Among 13 sheets that contain selenium, one with an electron affinity within 0.07 eV of 3.42 eV is sought. Calculations with HSE06 in VASP are run for one candidate at a time. Before these calculations, the crystal structures had been relaxed with PBE+D3(BJ).

Listed below is the band gap of the candidates, as found in earlier calculations.

\begin{tabular}{lrr}
\hline
candidate & form & band gap (eV) \\
\hline
Sb2TeSeS & 2 layers & 0.65 \\
ZrSe2 & 5 layers & 0.85 \\
P2Se3 & single layer & 2.69 \\
Bi2Se3 & turned 180°, Se over Bi & 0.97 \\
GeAsSe & single layer & 2.78 \\
Bi3SbTe3Se3 & single layer & 0.92 \\
WMoSe4 & 2 layers & 1.68 \\
SnSe2 & single layer & 1.42 \\
MoSe2 & turned 180°, Se over Se & 1.99 \\
GaSe & single layer & 2.95 \\
HfSnSe2S2 & 2 layers & 0.18 \\
Sn2Se3S & 2 layers & 1.35 \\
Bi2TeSe2 & 2 layers & 0.86 \\
\hline
\end{tabular}

Earlier results for sheets that contain selenium show that those with a larger band gap mostly have a smaller electron affinity. This guides the choice of candidates.

For HfSnSe2S2, the first candidate, the result is 6.21 eV. Since the value is above the target, a candidate with a larger band gap is chosen: GaSe, at 2.95 eV. Its result is 3.39 eV. Here the search is complete. This is the crystal that matches 3.42 eV.